## Screening crystals of four elements for a target Young's modulus

There are 8 crystals of four elements to choose from. The aim is a Young's modulus of 105 GPa, within 3 GPa. Candidates are calculated one after the other with r2SCAN+D3(BJ) in the unnamed plane-wave code. For each candidate, earlier calculations provide the mean nearest-neighbour distance. The table collects these values.

| candidate | mean nearest-neighbour distance (Å) |
|---|---|
| MgZnH4O4 (C2/m) | 1.19 |
| WMoTe2Se2 (P-6m2) | 2.63 |
| SrZnSO (Cmcm) | 2.23 |
| Na2TaNbO6 (R3) | 1.99 |
| BiSb3Se4S2 (Pm) | 2.70 |
| Bi3SbSe4S2 (Pm) | 2.81 |
| Ga4TeSe2S (P3m1) | 2.45 |
| BeCdSn2P4 (I-4) | 2.32 |

Earlier results for crystals of four elements help here. In them, mean nearest-neighbour distance and Young's modulus mostly move in opposite directions. The choice of candidate follows from this.

Na2TaNbO6 is the first candidate. It gives a Young's modulus of 119 GPa.

The result is too high. The search moves to a larger mean nearest-neighbour distance. The next candidate is BeCdSn2P4, at 2.32 Å. It yields 105 GPa.

This value is close enough to 105 GPa. The search is complete after two runs.